Our aim is a mean nearest-neighbour distance of 2.095 Å for ZrTi6N7 (C2/m), within 0.002 Å, by choosing the biaxial strain in the (001) plane. We find the right setting through PET-OMAD-S calculations done with UPET 0.3.1. Keep in mind that runs are possible at -1.6, -0.8, 0, +0.8 and +1.6 % and at no other settings.

We start with 0 % and obtain 2.087 Å. We know that stretching a crystal usually moves its atoms apart. With the current value too low, this points to +1.6 % as the next setting, and the run there gives 2.104 Å.

If we draw a straight line through the last two results, it meets the target near +0.75 %. We therefore run at +0.8 %, the closest available setting, and obtain 2.096 Å. This value is close enough to the target, so the search is finished.